Exercise: at which biaxial strain in the (0001) plane does the minimum direct gap of WSe2 (P6_3/mmc) reach 1.943 eV, within 0.008 eV? We answer this with calculations using r2SCAN+D3(BJ)-ATM in the unnamed code. A calculation is possible at -3.6, -2.4, -1.2 and 0 %, but at no other setting.

The first run is at 0 %. It gives 1.604 eV. Step 2. The value from the first run is too low. That run used an end setting, so all remaining settings lie on one side of it. We take -2.4 % next. The result is 1.943 eV. The target of 1.943 eV is reached within the tolerance. The search ends after two runs.